We have 13 films that contain magnesium and want one with an ionisation energy of 6.3 eV, give or take 0.2 eV. The ionisation energy is obtained from PBEsol calculations in VASP, for one candidate after another. The band gap of each candidate is known from earlier calculations and is listed below.

```
candidate          crystal structure                     film  band gap (eV)
Mg2ZnSnO4(110)                  I4mm                   10.9 Å           1.69
MgZnHF3(110)                    Cmcm                    4.5 Å           5.92
MgHgTe2(11-20)                   R3m                    9.2 Å           1.30
MgAs2O6(100)                P4_2/mnm                    6.7 Å           2.14
MgCd2Te3(010)                   Imm2                   13.7 Å           1.59
MgSiP2(010)                   Pna2_1                    8.1 Å           1.54
Mg3TeSeS(11-20)                 P3m1                    6.4 Å           2.34
Mg2PCl(11-20)                  P-6m2                    6.7 Å           1.58
Mg5Zn10Te9S6(100)                  –   11 Å, S at the surface           1.34
MgZnSe2(11-20)                   R3m                    4.1 Å           2.73
NaMgAs(100)                   P4/nmm                   10.9 Å           0.77
MgSe(110)                zinc blende                   10.5 Å           2.67
Mg2Si2SeO5(100)                    –  12 Å, Se at the surface           0.68
```

We choose with a rule drawn from earlier results for films that contain magnesium: a larger band gap mostly means a higher ionisation energy.

We calculate MgSiP2(010) first and obtain 5.6 eV. The value is below the target, so we turn to a crystal with a larger band gap. For Mg3TeSeS(11-20), at 2.34 eV, the result is 5.6 eV. That is too low, so next we take a crystal with a larger band gap: MgZnSe2(11-20), whose band gap is 2.73 eV. It gives 6.1 eV. The search is therefore over: this crystal meets the requirement.